# Matching a required effective electron mass within a set of crystals that contain titanium

I ask which of 13 crystals that contain titanium has an effective electron mass of 1.2 mₑ, within 0.1 mₑ, and calculate the effective electron mass one candidate at a time with GLLB-SC in GPAW. Before these calculations, I relaxed the crystal structures with a different method, PBEsol. I start from the band gap values of the candidates, known from earlier calculations and collected in the following table.

```
candidate              band gap (eV)
TiSi3C4 (P3m1)                  2.00
Sr2TiSnO6 (I4/m)                5.34
CaTiO3 (Amm2)                   4.40
TiO2 (P4_2/nmc)                 4.52
TiO2 (Pnma)                     5.50
TiCd2SnO6 (R3)                  4.23
HfTiO4 (Cmmm)                   4.27
Ba2HfTiO6 (Amm2)                5.00
TiPtGe (half-Heusler)           1.47
LiTi2BiO6 (R3)                  4.29
PbTiO3 (Amm2)                   3.28
Ba2ZrTiO6 (Amm2)                5.08
ZrTiS4 (I-4)                    2.84
```

In earlier results for crystals that contain titanium, candidates with a larger band gap mostly showed a larger effective electron mass. I choose the next candidate accordingly.

TiPtGe is calculated first and gives 0.5 mₑ.

Too low. A crystal with a larger band gap comes next, namely TiSi3C4 at 2.00 eV, which gives 0.5 mₑ.

The value lies below the target, so I select ZrTiS4, with a larger band gap of 2.84 eV. I find 1.2 mₑ.

This crystal is the one sought, as its value is close enough to 1.2 mₑ to meet the tolerance.